The volume per atom of ZnTe (zinc blende) as a function of share of Zn replaced by Cd

At which share of Zn replaced by Cd does the volume per atom of ZnTe (zinc blende) reach 27.82 Å³, within 0.30 Å³? We answer this with PBEsol calculations in VASP. The calculations can be set up for the following settings and no others: 0, 25, 50, 75 and 100 %.

Starting at 25 % gives 29.44 Å³. Too high, but a single point does not tell the direction. The second run, at 50 %, gives 30.96 Å³. The wrong direction was taken. On the other side, at 0 %, the result is 27.94 Å³. The value is close enough to the target, so the search ends after three runs.

Below, the runs described above are listed in the order they were made.

```
share replaced (%),volume per atom (Å³)
25,29.44
50,30.96
0,27.94
```